We search for the thickness of a hydrogen-capped film with (001) faces that brings the minimum direct gap of Ge (diamond) to 1.12 eV. The tolerance is 0.04 eV. All runs use PBE in VASP. Structure relaxation was done separately, with PBEsol. The runs are limited to 5.7, 7.1, 8.5 and 10 Å.

A run at 8.5 Å comes first. It gives 1.24 eV.

The value is too high. With one point the direction is unclear. At 7.1 Å, the second run gives 1.51 eV.

The last step went the wrong way. The next run is at 10 Å, on the other side. It gives 1.12 eV.

That is within the tolerance. The search ends at 10 Å, with 1.12 eV, after three runs.